At which pressure does the lattice parameter c of B2PN (P-6m2) reach 7.17 Å, within 0.03 Å? To answer this, we ran PBE+D3(BJ) calculations in Quantum ESPRESSO. Keep in mind that results exist only at 0, 1, 2 and 4 GPa.

The first run, at 1 GPa, gives 6.92 Å. So far the result is too low. We know that pressure usually shortens the lattice parameters, so the search moves to 0 GPa. That run gives 7.17 Å. This is close enough to the target of 7.17 Å, and the search ends after two runs.